### Looking among films that contain calcium for one with a given electron affinity

Which of these 15 films that contain calcium has an electron affinity of 1.348 eV, give or take 0.100 eV? One candidate at a time, r2SCAN calculations in VASP 6.6.1 answer that. Structures came from an earlier relaxation with PBEsol.

Based on earlier calculations, the candidates have the following band gap:

```
candidate         crystal structure                     film  band gap (eV)
CaCdTe2(110)                      –   9 Å, Cd at the surface          0.401
CaClF(111)                        –    8 Å, F at the surface          5.460
CaH2(110)                  fluorite                   11.4 Å          1.180
CaO(001)                  rock salt                    7.2 Å          3.342
Sr2Ca2H7Br(010)                   –  14 Å, Br at the surface          3.590
Ca2CuO3(010)                   Immm                    7.6 Å          0.784
CaZn2SbAs(11-20)               P3m1                    8.5 Å          1.069
Rb2CaH4(001)                      –   15 Å, H at the surface          3.691
CaCl2(110)                 fluorite                    9.4 Å          5.207
Ca2IN(11-20)                   R-3m                    7.5 Å          1.695
CaCuP(11-20)               P6_3/mmc                    4.0 Å          1.121
CaLiP(10-10)                  P-62m                   18.0 Å          1.312
CaMg2Bi2(11-20)               P-3m1                    9.5 Å          1.046
CaS(001)                  rock salt                    8.5 Å          2.929
CaICl(111)                        –    8 Å, I at the surface          4.766
```

The choice is guided by a trend seen in earlier results for films that contain calcium: a larger band gap mostly goes with a smaller electron affinity.

1. I began with CaClF(111) and got an electron affinity of 1.089 eV.
2. Since the result is below the target, I picked CaCl2(110), with a smaller band gap of 5.207 eV, and got 1.407 eV.

It falls within the tolerance, so the crystal has been found.